This section searches 11 point defects in crystals that contain tungsten for one with a change in volume per atom of -1.611 %, to within 0.100 %. Candidates are calculated one at a time with PBE+D3(BJ) in the unnamed code. Earlier calculations give the distance to the site's neighbours for each candidate, as shown in the following table.

| candidate | crystal structure | defect | mean distance to neighbours (Å) |
|---|---|---|---|
| NbVW2S8 | Pmm2 | Cl-doped, cell of 24 atoms | 2.47 |
| VWO4 | P-6m2 | F-doped, cell of 24 atoms | 2.16 |
| NbW2Se2S4 | Cm | Br-doped, cell of 27 atoms | 2.57 |
| TaNbW2S8 | Cm | Sc-doped, cell of 24 atoms | 2.52 |
| WSeS | P-6m2 | Bi-doped, cell of 48 atoms | 2.87 |
| W2MoS6 | Cm | Ta-doped, cell of 36 atoms | 2.44 |
| VWSeS3 | P3m1 | 11.1% Cl | 2.40 |
| WMoSeS3 | P3m1 | Re-doped, cell of 24 atoms | 2.39 |
| Nb2WMoS8 | Pmm2 | Sb-doped, cell of 48 atoms | 2.57 |
| NbWSe2S2 | P-6m2 | I-doped, cell of 24 atoms | 2.76 |
| NbWTeS3 | P3m1 | Cl-doped, cell of 24 atoms | 2.51 |

For point defects in crystals that contain tungsten, it is known from earlier results that the distance to the site's neighbours and the change in volume per atom mostly rise together: those with a larger distance to the site's neighbours tend to have a larger change in volume per atom. This served as a guide in choosing. Starting with Sb-doped Nb2WMoS8, the calculated change in volume per atom is 1.117 %. This is too high, so a crystal with a smaller distance to the site's neighbours is tried next: F-doped VWO4, whose distance to the site's neighbours is 2.16 Å. It gives -1.589 %. This crystal is therefore the one that was sought, found after two runs.